To see at which biaxial strain in the (001) plane Mg3ZnO4 (Cmmm) attains a maximum zone-centre phonon frequency without LO shift of 528.6 cm⁻¹, within 2.0 cm⁻¹, we run a sequence of calculations with PBEsol in the unnamed plane-wave code. It is worth stating the constraint explicitly: the only settings available for runs are -1.2, 0, +1.2 and +2.4 %.

We begin at 0 % and obtain 553.0 cm⁻¹.

The value is above the target. With a single point the direction is not yet known, so a second run follows at +2.4 %. It gives 527.6 cm⁻¹.

This is within the tolerance, and the search is complete after two runs.